Target for this series: a strain normal to the plane of 0.202 % for CsSnI2Br (P4/mmm), within 0.030 %, by adjusting the biaxial strain in the (001) plane. Calculations are done with PBEsol in VASP. The accessible settings are limited to -1.5, -0.75, +0.75 and +1.5 %, and the answer is therefore confined to these values.

The series began at +1.5 %, with a result of -0.369 %. The present result is too low, and because a crystal that is stretched in a plane usually gets thinner across it, the appropriate side of the range is clear. The next run, at +0.75 %, returned -0.187 %.

A straight line through the last two runs reaches the target at about -0.85 %. The nearest available setting, -0.75 %, gave 0.192 %. The result agrees with the target of 0.202 % within the tolerance, so no further runs are needed. The search took three runs.

The following table lists the runs in the order of their execution.

```
strain (%),normal strain (%)
1.5,-0.369
0.75,-0.187
-0.75,0.192
```